Among 12 crystals that contain gallium, we want one with a band gap of 2.071 eV, give or take 0.080 eV. The calculations use PBE in CP2K 2026.2 and treat one candidate per run. We did not relax the structures with the same method: that step was done with PBEsol.

For every candidate, the mean atomic mass is known beforehand and given below.

\begin{tabular}{lr}
\hline
candidate & mean atomic mass (u) \\
\hline
Ga2InN3 (P3m1) & 49.38 \\
ZnGa4CdO8 (F-43m) & 41.76 \\
YScGa2O6 (R3) & 36.93 \\
TaGaN2 (P3m1) & 69.67 \\
GaTlTeSe (Fmmm) & 120.17 \\
Ga2CuSnN4 (P-6m2) & 47.22 \\
AlGa4In2As7 (Imm2) & 75.71 \\
GaInP2 (Pmmn) & 61.62 \\
Al3GaInAs5 (Pm) & 64.01 \\
GaAuTe2 (R3m) & 130.47 \\
Ga2InN3 (Cm) & 49.38 \\
GaW4Se8 (F-43m) & 110.53 \\
\hline
\end{tabular}

The search is guided by a trend seen in earlier results for crystals that contain gallium. Those with a higher mean atomic mass mostly have a smaller band gap. We start with TaGaN2, which gives 0.000 eV. Too low, so we choose a lower mean atomic mass. The next candidate is YScGa2O6 (36.93 u), which gives 3.576 eV. The result is above the target. We move to a crystal with a higher mean atomic mass, Al3GaInAs5 at 64.01 u, and obtain 0.796 eV. The target lies above this result, so the search continues with ZnGa4CdO8, which has a lower mean atomic mass of 41.76 u. It yields 2.064 eV. Its result is within the tolerance, so the search stops here with this crystal as the answer.